The workflow calculates the isotopically pure lattice thermal conductivity at 300 K of 12 crystals of four elements, one at a time. It stops when a result lies within 1 W/(m K) of 17 W/(m K). The calculations use PET-OMat-S+D3(BJ) in UPET. The following table lists the Debye temperature of each candidate. These values come from earlier calculations.

| candidate | elastic Debye temperature (K) |
|---|---|
| Zn2HgTe2Se (I-4m2) | 190 |
| Zn3CdSeS3 (R3m) | 287 |
| YScIn2N4 (R3m) | 549 |
| Al2GaAsP2 (I-4m2) | 435 |
| LiGeBSe4 (I-4) | 229 |
| Al2Ga4Sb3As3 (P3m1) | 286 |
| Ga4In2Sb3As3 (P3m1) | 248 |
| Zn3HgSeS3 (R3m) | 259 |
| Al4Sb2AsP (I-42m) | 342 |
| AlGa2AsP2 (Cm) | 405 |
| Al2BAsP2 (I-4m2) | 519 |
| MgCu2GeTe4 (I-42m) | 199 |

In earlier results for crystals of four elements, the Debye temperature and the isotopically pure lattice thermal conductivity at 300 K mostly rise together. Candidates with a higher Debye temperature are therefore expected to have a higher isotopically pure lattice thermal conductivity at 300 K. This guides the choice. The search begins with Al2GaAsP2, which gives an isotopically pure lattice thermal conductivity at 300 K of 43 W/(m K). The target is lower than this result. The next choice is MgCu2GeTe4, whose Debye temperature is lower, at 199 K. It gives 4 W/(m K). Fitting a straight line to the last two results gives a Debye temperature of about 278 K. Of the candidates left, Al2Ga4Sb3As3 is closest, with 286 K. It yields 17 W/(m K). This is the crystal the search was looking for. It was found after three runs.